**Finding the biaxial strain in the (001) plane that gives GaIn3P4 (Amm2) a target volume per atom**

At which biaxial strain in the (001) plane does the volume per atom of GaIn3P4 (Amm2) come to 23.896 Å³, within 0.030 Å³? Calculations with LDA in CP2K 2026.2 answer the question. A run is possible at -1.5, -0.75, 0, +0.75 and +1.5 %, and at no setting in between or beyond.

The first run, at 0 %, gives 23.560 Å³. So far the result is too low. Because stretching a crystal usually gives it more volume, the next run uses +0.75 % and obtains 23.722 Å³. The last two runs, joined by a straight line, point to about +1.56 %. The closest available setting, +1.5 %, gives 23.879 Å³. This lies within the tolerance, so the search stops.